The volume per atom of MgZnTe2 (P-4m2) was calculated with UPET 0.3.1 at the PET-OMAD-S level for several values of the biaxial strain in the (001) plane, until a value of 30.707 Å³ was reached within 0.020 Å³. No runs are possible at settings other than -0.5, 0, +0.5 and +1 %.

A value of 30.595 Å³ resulted from the initial run at 0 %. The value obtained so far was too low. Since stretching a crystal usually gives it more volume, the search moved to +1 %, which gave 30.831 Å³. Linear estimation from the last two runs gives approximately +0.47 %. The calculation was therefore performed at +0.5 %, the nearest setting available, and gave 30.715 Å³. With this value, the target is reproduced within the tolerance, and the search was terminated.

All runs described above are listed in the following table in the order in which they were performed.

| strain (%) | volume per atom (Å³) |
|---|---|
| 0 | 30.595 |
| 1 | 30.831 |
| 0.5 | 30.715 |